Candidates for a given density from crystals of space group C2/c

This search covers 15 crystals of space group C2/c. The target is a density of 11.8 g/cm³, within 0.4 g/cm³. r2SCAN calculations in VASP are run for one candidate at a time.

The known mean atomic mass of each candidate is given in the following table.

| candidate | mean atomic mass (u) |
|---|---|
| YIn2N3 | 60 |
| LiNbO3 | 30 |
| TaPO5 | 42 |
| CaCoSi2O6 | 25 |
| AgAuPt | 167 |
| SiGe2SnO8 | 35 |
| SrC2S2N2 | 29 |
| Ti3CN2 | 31 |
| Sr2MnO3 | 46 |
| Sc3Ga2InN6 | 39 |
| K2CO3 | 23 |
| VWN2 | 66 |
| Ni4B3 | 38 |
| LuTiSi2O7 | 36 |
| NaZnBO3 | 25 |

Among crystals of space group C2/c, a higher mean atomic mass mostly goes with a higher density. The search uses this rule to choose the next candidate.

1. Candidate one is Sr2MnO3. Its calculated density is 4.9 g/cm³.
2. The target is higher than this result. A candidate with a higher mean atomic mass is therefore chosen. VWN2, at 66 u, gives 11.6 g/cm³.

This crystal meets the requirement. The search ends after two runs.